Among 17 crystals of space group I-4m2, we look for a formation energy of -2.091 eV/atom. Anything within 0.100 eV/atom will do. The formation energy comes from SevenNet-0 calculations in SevenNet, done for one candidate after another.

The mean atomic mass needs no new calculation. Here are the known values for all candidates.

| candidate | mean atomic mass (u) |
|---|---|
| SiGeO4 | 27.45 |
| ZrHfC2O8 | 35.14 |
| ZrSiO4 | 30.55 |
| GaIn4Bi3As2 | 130.58 |
| ZrHfSi2O8 | 37.82 |
| La3Si2N3O4 | 48.24 |
| GeBiSbS4 | 75.94 |
| AlIn2As2P | 72.91 |
| HfSiGeSnO8 | 43.83 |
| CsRbSnBr4Cl2 | 80.84 |
| Ba2MnReSb4 | 125.36 |
| ScGeSbSe4 | 79.32 |
| Zr2SiGeO8 | 34.26 |
| GeBiSbSe4 | 102.75 |
| NbAl2Ru | 61.98 |
| TiGe | 60.25 |
| GeBiSbTe4 | 130.54 |

For crystals of space group I-4m2, past results show a trend. When the mean atomic mass is higher, the formation energy is mostly higher as well. We let this guide the search.

Candidate one is GeBiSbTe4, with a result of -0.078 eV/atom.

Above the target, so the next candidate should have a lower mean atomic mass. AlIn2As2P, at 72.91 u, gives -0.318 eV/atom.

Since the value exceeds the target, the next candidate should have a lower mean atomic mass. This is SiGeO4, at 27.45 u, which yields -2.065 eV/atom.

So this is the crystal that matches the target of -2.091 eV/atom. The search ends.